Here there are 12 crystals that contain fluorine, and the goal is the one whose density comes to 11.809 g/cm³, within 0.400 g/cm³. Each candidate is calculated separately with PBE, using the unnamed plane-wave code. For every candidate the mean atomic mass is already known, and here it is:

| candidate | structure | mean atomic mass (u) |
|---|---|---|
| Si2F | P6/mmm | 25.1 |
| As3TeF | P-6m2 | 74.3 |
| ZrF2 | I4_1/amd | 43.1 |
| BF | P6/mmm | 14.9 |
| TaF | P4/mmm | 100.0 |
| Y3Si2F | P4mm | 57.0 |
| ZrIn2F6 | P4/mmm | 48.3 |
| EuZnAsF | P4/nmm | 77.8 |
| Ta2F | P2_1/c | 127.0 |
| AsF | zinc blende | 47.0 |
| Y2HfF | P4/mmm | 93.8 |
| SiC2F | P6/mmm | 17.8 |

So, going by earlier results for crystals that contain fluorine, a higher mean atomic mass mostly means a higher density, and that is how the candidate is chosen.

1. The first candidate is BF, with a density of 3.529 g/cm³.
2. The value is too low. The next choice is therefore Y2HfF, which has a higher mean atomic mass of 93.8 u, and its result is 5.856 g/cm³.
3. We're below the target, so we pick Ta2F, whose mean atomic mass of 127.0 u is higher. That gives 12.964 g/cm³.
4. We're above the target, so we pick TaF, whose mean atomic mass of 100.0 u is lower. That gives 11.929 g/cm³.

That settles it: this crystal is the one we were looking for.